Protocol: the biaxial strain in the (001) plane needed for a target volume per atom of In6AsP5 (C222)

The question is at which biaxial strain in the (001) plane the volume per atom of In6AsP5 (C222) reaches 26.421 Å³, within 0.070 Å³. I answer it with SevenNet-0 calculations in SevenNet. My calculations are restricted to the settings -2.4, -1.2, 0, +1.2 and +2.4 %, so I cannot evaluate any value in between.

At +1.2 %, the first calculation yields 27.145 Å³. The last run left the value too high. Given that stretching a crystal usually gives it more volume, the next setting should be -1.2 %. With it I get 26.442 Å³. With this the target is met, and I close the search after two runs.